# Searching among crystals that contain magnesium for a target minimum direct gap

The task is to find, among 15 crystals that contain magnesium, a crystal whose minimum direct gap is 3.65 eV, within 0.10 eV. Each candidate is calculated in turn with PBE as implemented in SIESTA 5.4.2. For all candidates, the mean atomic mass is known in advance, as given in the following table.

| candidate | structure | mean atomic mass (u) |
|---|---|---|
| Mg2Zn2Te3Se | Fmm2 | 80 |
| MgZn2CdTe4 | Pm | 97 |
| MgSnO2 | R3m | 44 |
| MgSe | zinc blende | 52 |
| MgTi2O5 | Cmcm | 25 |
| Mg5TeSe3S | Imm2 | 52 |
| MgTe | P6_3mc | 76 |
| Mg3Pb2SeS4 | Imm2 | 69 |
| MgIr2O4 | spinel | 68 |
| Mg3P2 | Pn-3m | 27 |
| MgV2O6 | C2/m | 25 |
| Mg2FeH6 | Fm-3m | 12 |
| Mg5ZnO6 | C2/m | 24 |
| MgCdO2 | R-3m | 42 |
| NaMgVO4 | Cmcm | 23 |

For crystals that contain magnesium, earlier results indicate that the minimum direct gap is mostly smaller when the mean atomic mass is higher. The search makes use of this.

For Mg2Zn2Te3Se, the first candidate, the minimum direct gap comes out as 1.53 eV. With the result below the target, we continue with NaMgVO4, whose mean atomic mass is lower at 23 u. It gives 3.58 eV. No further crystals need to be examined, since this one meets the target within the tolerance.